We searched 11 crystals that contain tin for an elastic constant C33 of 107.2 GPa within 3.0 GPa, running PET-OMat-S in UPET 0.3.1 on one candidate at a time. Earlier calculations had given the mean nearest-neighbour distance for every candidate, as listed below.

```
candidate,mean nearest-neighbour distance (Å)
Si5Sn3C4 (P3m1),2.07
GeSn4C3 (P-4m2),2.28
CsLaSn2S6 (P4/mmm),2.73
Ge3Sn3N8 (P-6),1.92
Cd2SnTe2Se (P-3m1),3.01
Si4Ge5Sn (I-4m2),2.46
ZrSn3Se8 (R-3m),2.74
Si9Sn (I-4),2.39
NiCu2Sn (P-6m2),2.44
CuPdSn (I4/mmm),2.68
Si4Ge5Sn (R3m),2.44
```

Earlier results for crystals that contain tin showed that those with a larger mean nearest-neighbour distance mostly had a lower elastic constant C33, and this guided the choice.

1. We started with Ge3Sn3N8, which gave 268.0 GPa.
2. To bring the value down, we picked ZrSn3Se8, with a larger mean nearest-neighbour distance of 2.74 Å, and obtained 63.6 GPa.
3. A linear estimate from the last two results gave a mean nearest-neighbour distance of about 2.57 Å. The closest remaining candidate was Si4Ge5Sn (I-4m2) (2.46 Å), which gave 107.8 GPa.

It met the target of 107.2 GPa, so no further crystals were examined.